Calculations with revPBE+D3(BJ) in CP2K are made one candidate at a time to find which of 9 crystals that contain potassium has a minimum direct gap of 0.90 eV, within 0.04 eV. For each candidate, the volume per atom from previous calculations is given in the table below.

```
candidate                  volume per atom (Å³)
K5NaSe3 (P-62m)                           34.54
RbKO (P4/nmm)                             24.75
KPbBr3 (cubic perovskite)                 41.17
KNO2 (Cm)                                 19.52
K3Bi (Fm-3m)                              38.91
K5LiSe3 (P-62m)                           33.48
K5CuSe3 (P-62m)                           33.58
K4ZnAsP (R3m)                             34.51
KCdCO3F (P-6m2)                           14.54
```

The choice of candidates follows a trend seen in earlier results for crystals that contain potassium, where a larger volume per atom mostly goes with a smaller minimum direct gap.

First, KCdCO3F is calculated. Its minimum direct gap is 1.92 eV. Too high. Moving to a larger volume per atom, the next candidate is K5CuSe3 (33.58 Å³), with a result of 0.90 eV. This crystal therefore meets the criterion, and the search stops after two runs.